Our task is to find the biaxial strain in the (0001) plane at which MoTeSe (P6_3mc) has a strain normal to the plane of 0.5 %, within 0.1 %. Calculations with LDA, run in Quantum ESPRESSO, will answer it. Only the settings -1.6, -0.8, +0.8 and +1.6 % are open to calculation, and no values in between can be tried.

Our first calculation is made at -1.6 %. It gives 0.8 %. So far the value is too high. Physics gives a clear hint here: a crystal that is stretched in a plane usually gets thinner across it. Following that hint, we move to -0.8 % and obtain 0.4 %. That is close enough to the target of 0.5 %, so we stop.